HfTiN (Cmmm): mean nearest-neighbour distance against strain along [010] under uniaxial stress

Runs with MACE-MPA-0 in MACE 0.3.16 are used to find the strain along [010] under uniaxial stress at which HfTiN (Cmmm) reaches a mean nearest-neighbour distance of 2.1433 Å. A deviation of up to 0.0005 Å is accepted. Calculations can be done for -2.4, -1.2, 0, +1.2 and +2.4 % and for no other setting.

At 0 %, the first run yields 2.1425 Å.

The value so far is too low. We know that stretching a crystal usually moves its atoms apart. This points to +1.2 % as the next setting. It gives 2.1448 Å.

Between 0 % and +1.2 % the result passes the target of 2.1433 Å. Still, neither setting comes within the tolerance. We report 0 %, with 2.1425 Å, as the closest. The target would be reached at about +0.4 % on a straight line between them.